### Going through crystals of four elements to match an effective electron mass

Here we have 14 crystals of four elements, and we want the one whose effective electron mass is 2.82 mₑ, give or take 0.03 mₑ. The effective electron mass of each candidate gets calculated with PBE in SIESTA 5.4.2, one after the other. We can write down the minimum direct gap for each candidate, since earlier calculations already give it:

```json
[
  {"candidate": "CdPbSeS", "structure": "P6_3mc", "minimum direct gap (eV)": 1.27},
  {"candidate": "TiZn2SnO6", "structure": "R3", "minimum direct gap (eV)": 2.43},
  {"candidate": "YTaPb2O6", "structure": "Amm2", "minimum direct gap (eV)": 3.14},
  {"candidate": "K2CuBr2Cl", "structure": "P3m1", "minimum direct gap (eV)": 1.45},
  {"candidate": "K2Be2BiAs", "structure": "P-6m2", "minimum direct gap (eV)": 0.45},
  {"candidate": "Zr2HfSiO8", "structure": "I-4", "minimum direct gap (eV)": 4.07},
  {"candidate": "K4ZnBiAs", "structure": "R3m", "minimum direct gap (eV)": 0.55},
  {"candidate": "YAlInN3", "structure": "P2_1", "minimum direct gap (eV)": 2.18},
  {"candidate": "ZnCd3Hg2Te6", "structure": "P3m1", "minimum direct gap (eV)": 0.30},
  {"candidate": "Sc2BiBrO4", "structure": "P4/mmm", "minimum direct gap (eV)": 2.52},
  {"candidate": "Sr2ZrPbO6", "structure": "P4mm", "minimum direct gap (eV)": 0.96},
  {"candidate": "LaScPbO4", "structure": "I4mm", "minimum direct gap (eV)": 2.17},
  {"candidate": "BaCaTi2O6", "structure": "Amm2", "minimum direct gap (eV)": 2.58},
  {"candidate": "GaInBN3", "structure": "Cm", "minimum direct gap (eV)": 1.32}
]
```

Because earlier results for crystals of four elements show a larger minimum direct gap mostly paired with a larger effective electron mass, the minimum direct gap guides which candidate to try. First up is K2Be2BiAs, at 0.45 mₑ. Below the target. Next is Zr2HfSiO8, whose minimum direct gap is larger at 4.07 eV, giving 2.84 mₑ. Here we have it: this crystal is the one we wanted.